The question here is which biaxial strain in the (001) plane brings the volume per atom of TaC (rock salt) to 11.19 Å³ within 0.03 Å³, and we address it with PBEsol in CP2K. Only the settings -1.6, -0.8, 0, +0.8 and +1.6 % were available for the calculations, and any answer must be drawn from them.

A first calculation at 0 % gives 10.90 Å³. The value so far was too low. Because stretching a crystal usually gives it more volume, the next run used +0.8 %, which gave 11.04 Å³. Drawing a straight line through the last two results places the target near +1.66 %. The run at +1.6 %, the nearest possible setting, gives 11.19 Å³. The value is therefore acceptable, and the search concludes after three runs in total.